# Searching crystals of space group P-3m1 for a chosen maximum zone-centre phonon frequency without LO shift

We have 13 crystals of space group P-3m1 and want one whose maximum zone-centre phonon frequency without LO shift is 643 cm⁻¹, give or take 20 cm⁻¹. The maximum zone-centre phonon frequency without LO shift is calculated with MACE at the MACE-MPA-0 level, one crystal at a time. The table below lists the mean atomic mass of each candidate, which is already known.

| candidate | mean atomic mass (u) |
|---|---|
| ScGa3O6 | 35.0 |
| NbMo2N3 | 54.5 |
| AlGa3Ag4O8 | 49.7 |
| BaCu2GeO4 | 50.1 |
| VMo3N4 | 49.4 |
| Cu3IBr2 | 79.6 |
| CoPt2Si6 | 68.6 |
| LaLuAl2O6 | 46.4 |
| TiCdAg2O4 | 55.0 |
| ZrNb2CN2 | 52.8 |
| TiTa2Ru3 | 118.8 |
| Zr3CN2 | 52.3 |
| NiPtSe2 | 102.9 |

A helpful pattern from earlier results on crystals of space group P-3m1 is that a higher mean atomic mass usually comes with a lower maximum zone-centre phonon frequency without LO shift. We follow it when choosing. The search starts with Cu3IBr2, for which we obtain 120 cm⁻¹. The result is below the target, so the next candidate should have a lower mean atomic mass. We choose ScGa3O6, with 35.0 u, and get 653 cm⁻¹. That falls within the tolerance, so the search among the crystals is complete.